Dependence of the density of Mg2Ge (antifluorite) on the pressure

Calculations with PET-OMAD-S, performed in UPET, are used to find the pressure at which Mg2Ge (antifluorite) has a density of 3.19 g/cm³, allowing a deviation of 0.01 g/cm³. Calculations are available only at the settings 0, 1, 2 and 3 GPa.

At 2 GPa, the first calculation yields 3.25 g/cm³. It is established that pressure raises the density. Since the value so far is too high, the search moved to 1 GPa, where the calculation gave 3.19 g/cm³. The result falls within the tolerance, which ends the search after two runs.